At what share of C replaced by N does the lattice parameter a of NbC (rock salt) reach 4.3984 Å, within 0.0040 Å? This is determined by calculations with PBEsol in the unnamed code. Calculations are possible at 0, 25, 50, 75 and 100 % and at no other settings.

A first run is made at 25 %. It gives 4.4319 Å.

The value is too high, but a single run does not indicate the direction. A second run at 0 % gives 4.4502 Å.

Drawing a straight line through the last two results places the target at about 71 %. The run is made at 75 %, the nearest setting, and gives 4.3978 Å.

Since this is within the tolerance, the search is closed, having taken three runs in total.